Searching among crystals that contain sodium for a given maximum zone-centre phonon frequency without LO shift

Which of 11 crystals that contain sodium has a maximum zone-centre phonon frequency without LO shift of 314.5 cm⁻¹, within 40.0 cm⁻¹? To find out, the maximum zone-centre phonon frequency without LO shift is calculated with PBEsol in VASP for one candidate at a time. For every candidate the volume per atom is already known from earlier calculations. The table below collects these values.

| candidate | structure | volume per atom (Å³) |
|---|---|---|
| NaO3F | P2_13 | 11.965 |
| CsNaPb2Br6 | P4/mmm | 40.245 |
| NaYbSe2 | R-3m | 24.118 |
| NaYSO | P3m1 | 24.906 |
| NaMgHCl2 | P2/m | 17.947 |
| NaLi2As | Heusler | 16.247 |
| Na2PdBr3Cl | Amm2 | 26.440 |
| NaLiAl2O4 | C222_1 | 11.607 |
| NaAgBrCl | R3m | 22.706 |
| NaLiTa2O6 | Amm2 | 12.296 |
| NaI | rock salt | 32.651 |

In the search that follows, one guide is the trend seen earlier for crystals that contain sodium: where the volume per atom is larger, the maximum zone-centre phonon frequency without LO shift is mostly lower.

The first candidate is NaMgHCl2, whose maximum zone-centre phonon frequency without LO shift comes out at 1662.1 cm⁻¹. This is too high, so a crystal with a larger volume per atom comes next: CsNaPb2Br6, with 40.245 Å³. It gives 163.2 cm⁻¹. This is too low, so a crystal with a smaller volume per atom comes next: NaI, with 32.651 Å³. It gives 120.5 cm⁻¹. With NaI, the result departs from the target rather than approaching it. This shows that the volume per atom is not all that matters, and the search continues. Since the value falls short of the target, the search moves to Na2PdBr3Cl, whose volume per atom of 26.440 Å³ is smaller. Its result is 315.3 cm⁻¹. This crystal is the one sought, and the search ends after four runs.